Biaxial strain in the (10-10) plane needed for the target volume per atom of ZnS (wurtzite)

The task is to find the biaxial strain in the (10-10) plane giving ZnS (wurtzite) a volume per atom of 19.78 Å³, to within 0.02 Å³. Runs are done with PBEsol in SIESTA. Runs are possible only at -0.75, 0, +0.75 and +1.5 %.

The first result, at 0 %, is 19.62 Å³. So far the result is too low, and stretching a crystal usually gives it more volume. The search therefore moves to +1.5 %, giving 19.94 Å³.

By a straight line through the last two points, the target lies near +0.75 %. At +0.75 %, the closest available, the result is 19.77 Å³. This is close enough to the target, and the search ends after three runs.

The table lists every run above in the order it was made.

| strain (%) | volume per atom (Å³) |
|---|---|
| 0 | 19.62 |
| 1.5 | 19.94 |
| 0.75 | 19.77 |